## Finding the pressure that gives PbTiO3 (cubic perovskite) its target volume per atom

The question for PbTiO3 (cubic perovskite) is at which pressure its volume per atom reaches 11.24 Å³, within 0.10 Å³. We are answering it with r2SCAN calculations in the unnamed code. The available settings are -2, -1, 0, 1.8, 4.2, 18, 30, 45 and 60 GPa, and nothing in between can be run.

First up is the run at 0 GPa, which gives 12.19 Å³. So far the result is too high. Since pressure lowers the volume per atom, we moved to 30 GPa next, and that gave 10.82 Å³. From the last two points, a straight line hits the target at roughly 20.8 GPa. The closest setting on offer is 18 GPa, with a result of 11.27 Å³. This is close enough to the target of 11.24 Å³, and we stop after three runs.